## Tuning the uniaxial stress of RuO2 (rutile) through the strain along [001] under uniaxial stress

Using PW91 in VASP 6.6.1, we look for the strain along [001] under uniaxial stress that brings the uniaxial stress of RuO2 (rutile) to 3.2 GPa, within 0.4 GPa. What we have to work with is a fixed set of settings, namely -1, -0.5, +0.5 and +1 %.

Our opening run at -0.5 % yields -2.0 GPa. The value so far is too low, and since more stretching needs more tensile stress, the next setting to try is +0.5 %, which gives 2.0 GPa. From the last two runs, a straight line suggests about +0.80 %. So +1 % is next, being the nearest we have, and it comes out at 4.0 GPa. What we end up with is a target, 3.2 GPa, caught between +0.5 % and +1 %, two adjacent settings whose results both miss it by more than the tolerance. Of the two, +1 % comes closer, giving 4.0 GPa, and a linear estimate between them places the target at about +0.80 %.